Exercise: which of 8 crystals of space group P-6 that contain phosphorus has a net spin moment per atom of 1.347 μB, within 0.040 μB? The net spin moment per atom is calculated with PBEsol in VASP 6.6.1, one candidate at a time.

Start from volume per atom, known for each candidate from earlier calculations.

```
candidate   volume per atom (Å³)
Mn3Pd3AsP2                 13.94
Mn3Ru3AsP2                 13.27
Ta2Co12P7                  10.92
Mn3Co3AsP2                 11.31
Mn3Ni3AsP2                 11.40
Ti2Co12P7                  10.88
Hf2Co12P7                  11.12
Mn3Fe3SbP2                 12.25
```

Guide: in earlier results for crystals of space group P-6 that contain phosphorus, the net spin moment per atom is mostly larger where the volume per atom is larger.

1. Calculating Mn3Ni3AsP2 first yields a net spin moment per atom of 0.761 μB.
2. The result is below the target, so we move to a larger volume per atom and take Mn3Fe3SbP2, at 12.25 Å³. Result: 1.362 μB.

This is the one looked for. It agrees with 1.347 μB within the tolerance.